**Matching a target change in volume per atom within point defects in crystals that contain oxygen**

The question here is which of 9 point defects in crystals that contain oxygen has a change in volume per atom of 0.76 %, within 0.10 %. We calculate the change in volume per atom for one candidate at a time with PBEsol+U in SIESTA 5.4.2.

For each candidate, the distance to the site's neighbours is already known from earlier calculations:

\begin{tabular}{lrrr}
\hline
candidate & crystal structure & defect & mean distance to neighbours (Å) \\
\hline
NiMoO4 & P2/c & Cu-doped, cell of 24 atoms & 2.06 \\
ZrHf3O8 & P-42m & Ti-doped, cell of 24 atoms & 1.91 \\
InCuO2 & P6\_3/mmc & Co-doped, cell of 32 atoms & 1.96 \\
ZnSnO3 & R-3 & Nb-doped, cell of 40 atoms & 2.02 \\
RhAgO2 & R-3m & 25\% Mn & 2.01 \\
Zr2N2O & Immm & 10\% V, +3\% biaxial strain in the (100) plane & 2.00 \\
Mg2SnO4 & spinel & In-doped, cell of 28 atoms & 2.07 \\
LaCuO2 & R-3m & Zn-doped, cell of 32 atoms & 1.87 \\
CsCuO2 & Cmcm & 25\% Zn & 1.91 \\
\hline
\end{tabular}

Earlier results for point defects in crystals that contain oxygen show that those with a larger distance to the site's neighbours mostly have a larger change in volume per atom. We use that to pick the next candidate. The first candidate, Zr2N2O with 10% V, gives -1.97 %. That is too low, so we pick a crystal with a larger distance to the site's neighbours next: In-doped Mg2SnO4, whose distance to the site's neighbours is 2.07 Å. It gives 0.87 %. A straight line through the last two results puts the target at a distance to the site's neighbours of about 2.07 Å. Of the candidates left, Cu-doped NiMoO4 comes nearest (2.06 Å), and it gives 0.61 %. After three runs, the search ends without a hit. The results and the search rule point to a distance to the site's neighbours between 2.06 Å and 2.07 Å for the crystal we are after, and no candidate left on the list sits there. Closest result: In-doped Mg2SnO4, with 0.87 %.